The aim here is to find the biaxial strain in the (010) plane at which CoNi2Pd (Pmm2) has an in-plane stress of 5.949 GPa, within 0.700 GPa. The calculations use EAM in LAMMPS. Runs exist for -2.4, -1.2, +1.2 and +2.4 % and for no other settings.

Starting at -1.2 %, we get -3.968 GPa. The value so far is too low. Since more stretching needs more tensile stress, the next setting to try is +1.2 %, which gives 3.235 GPa. A linear estimate from the last two runs points to about +2.1 %. We use +2.4 %, the closest setting available, and get 5.854 GPa. That counts as a match for the target, and the search ends here after three runs.